**On the biaxial strain in the (001) plane at which TaNb2N3 (Pmn2_1) attains a set strain normal to the plane**

The biaxial strain in the (001) plane is to be found at which TaNb2N3 (Pmn2_1) has a strain normal to the plane of 0.632 %, within 0.100 %. Calculations are done with r2SCAN in VASP 6.6.1. The available settings are limited to -1.6, -0.8, +0.8 and +1.6 %.

At -1.6 %, the first result is 0.928 %. So far the result is too high. It is known that a crystal that is stretched in a plane usually gets thinner across it. The next setting was therefore +0.8 %, which gave -0.442 %. The last two runs, joined by a straight line, point to about -1.08 %. At -0.8 %, the nearest available, 0.453 % is obtained. No available setting satisfies the tolerance. -1.6 % and -0.8 % are neighbours whose results enclose 0.632 %, but neither is close enough. -0.8 % is the closest, with 0.453 %. Linear interpolation between them gives about -1.10 %.